The aim is to find which of 10 crystals that contain tantalum has a Fermi velocity of 4.56 ×10⁵ m/s, within 0.09 ×10⁵ m/s. The Fermi velocity is calculated with r2SCAN in the unnamed plane-wave code, one candidate at a time.

For each candidate, the mean nearest-neighbour distance has been computed before. The following table lists these values.

| candidate | structure | mean nearest-neighbour distance (Å) |
|---|---|---|
| TaMoN2 | P-6m2 | 2.203 |
| Ta3Nb | Fm-3m | 2.862 |
| TaNi | P4/nmm | 2.571 |
| TaMo | CsCl type | 2.784 |
| TaPd | P4/nmm | 2.695 |
| TaPt | P4/nmm | 2.691 |
| TaAs | rock salt | 2.619 |
| TaAu | P4/mmm | 2.885 |
| TaPd2 | Immm | 2.771 |
| TaSiC2 | P-4m2 | 1.968 |

Earlier results for crystals that contain tantalum show that those with a larger mean nearest-neighbour distance mostly have a higher Fermi velocity. This trend guides the choice of the next candidate.

Starting with TaPd2, we obtain 5.36 ×10⁵ m/s.

To bring the value down toward the target, we move to a smaller mean nearest-neighbour distance with TaNi, whose mean nearest-neighbour distance is 2.571 Å. Its result is 4.56 ×10⁵ m/s.

This is the crystal the search was looking for, so no further candidates need to be checked.